# Finding a wanted density among crystals of space group P-43m

Here we go through 12 crystals of space group P-43m, calculating the density of one at a time with PBE in VASP, until one reaches 4.532 g/cm³ within 0.200 g/cm³.

We already know the mean atomic mass of all candidates. It is listed here.

```
candidate  mean atomic mass (u)
BeCd3O4                    51.3
Be3IrTe4                   91.2
Cd3HgSe4                  106.7
Ca                         40.1
MnBe3Te4                   74.0
B4C3                       11.3
Ga3BAs4                    65.0
CaTi3Se4                   62.4
SiF7                       20.1
In3BAs4                    81.9
Al3BAs4                    48.9
Be4TeSe3                   50.1
```

For crystals of space group P-43m, earlier results suggest that the mean atomic mass and the density tend to rise together. That helps in choosing which candidate to try.

For BeCd3O4, the first candidate, the density is 6.202 g/cm³. The result is above the target. Next is SiF7, with a lower mean atomic mass of 20.1 u, which gives 1.686 g/cm³. A straight line through the last two points reaches the target at a mean atomic mass near 39.8 u. The best match left is Ca, with a mean atomic mass of 40.1 u, which gives 1.321 g/cm³. The result for Ca moved away from the target, against the rule of thumb. So the mean atomic mass is not all that counts. We continue the search. We need a higher value, so we choose Be4TeSe3 with its higher mean atomic mass of 50.1 u. It gives 4.413 g/cm³. This crystal meets the target of 4.532 g/cm³, so the search stops after four runs.